Target: a strain normal to the plane of 0.7 % for Rb3As (P6_3/mmc), within 0.1 %. Calculations with PBE+D4 in CP2K 2026.2 search over biaxial strain in the (0001) plane. Runs can be made at -2, -1, +1 and +2 % and at no other settings.

At −1 %, the result is 0.3 %.

It is known that a crystal that is stretched in a plane usually gets thinner across it. With the current value too low, the next setting is −2 %, giving 0.7 %.

With 0.7 % at −2 %, the target of 0.7 % is met after two runs.